# Setting the mean nearest-neighbour distance of HfTiO4 (P-42_1m) by shear strain between [100] and [001]

The aim is to find the shear strain between [100] and [001] at which HfTiO4 (P-42_1m) has a mean nearest-neighbour distance of 1.976 Å to within 0.001 Å, using PBE in VASP. We can carry out calculations at 0, +2.25, +4.5 and +6.75 %, and at no other settings.

We started at 0 %, which gives 1.986 Å. Starting from an extreme setting gave a value above the target. That leaves only the settings on one side, and +4.5 % comes next, at 1.976 Å. That is close enough: 1.976 Å at +4.5 %, against a target of 1.976 Å.